## Screening crystals that contain lead by transverse speed of sound: a guide for beginners

In this example we have 8 crystals that contain lead and want to find one whose transverse speed of sound is 2.1 km/s, within 0.1 km/s. The transverse speed of sound is calculated for one candidate at a time, using SevenNet-0 in SevenNet. The volume per atom of each candidate is already known from earlier calculations, and the table below lists it.

| candidate | structure | volume per atom (Å³) |
|---|---|---|
| PbBi | P4/mmm | 31.96 |
| TlPbBr3 | Pnma | 35.85 |
| NaPbO2 | P4/mmm | 14.17 |
| SnPb6Te7 | R-3 | 35.06 |
| FeCo2Pb | Heusler | 14.03 |
| Pb2SbF | P4/mmm | 28.37 |
| Sr3PbF8 | Pm-3m | 17.05 |
| Ca2SnPbO6 | P4/mmm | 14.33 |

Earlier work on crystals that contain lead shows a trend that helps here, since a larger volume per atom tends to come with a lower transverse speed of sound. Following this trend, we can pick the next candidate more sensibly.

1. We begin with Pb2SbF, whose transverse speed of sound comes out as 1.2 km/s.
2. This is too low, so we next try a crystal with a smaller volume per atom: Ca2SnPbO6, whose volume per atom is 14.33 Å³. It gives 3.3 km/s.
3. Since the result is too high, the next candidate should have a larger volume per atom. Sr3PbF8, at 17.05 Å³, gives 2.4 km/s.

At this point the search has come to an end without a match. Judging from the results so far and the rule that guided the search, the crystal we are looking for should have a volume per atom between 17.05 Å³ and 28.37 Å³. However, none of the candidates we have not yet tried falls in that range, so there is nothing left to test. The closest result we obtained was that of Sr3PbF8, at 2.4 km/s, after three runs in total.